# Target maximum atomic spin moment within crystals of space group P-4m2 that contain oxygen

Using PBEsol in VASP 6.6.1, candidates from 9 crystals of space group P-4m2 that contain oxygen are calculated in turn to find a maximum atomic spin moment of 0.442 μB, within 0.100 μB. Each candidate and its volume per atom, computed earlier:

| candidate | volume per atom (Å³) |
|---|---|
| Mn2SeO | 15.667 |
| MgCuO2 | 10.588 |
| Mn2TeO | 16.964 |
| Ti3NbO8 | 9.851 |
| Mn2SO | 14.629 |
| Zr2HfVO8 | 10.525 |
| Y2Cr2S3O3 | 15.748 |
| Y2Fe2S3O3 | 14.851 |
| LiNiO2 | 9.767 |

Guide for the choice: in earlier results for crystals of space group P-4m2 that contain oxygen, volume per atom and maximum atomic spin moment mostly rise together, a larger volume per atom with a larger maximum atomic spin moment.

1. Mn2TeO is calculated first and gives 3.516 μB.
2. The value lies above the target. A smaller volume per atom is called for, and MgCuO2, at 10.588 Å³, gives 0.546 μB.
3. The last two results give a linear estimate of about 10.365 Å³ for the volume per atom. Among the remaining crystals Zr2HfVO8 is closest, at 10.525 Å³. It gives 1.052 μB.
4. For Zr2HfVO8 the value moved away from the target, against the rule of thumb. The volume per atom alone does not decide, and the search continues. Since the value is too high, LiNiO2 is tried next for its smaller volume per atom of 9.767 Å³. It gives 0.385 μB.

Done. LiNiO2 gives 0.385 μB, within range of 0.442 μB, after four runs.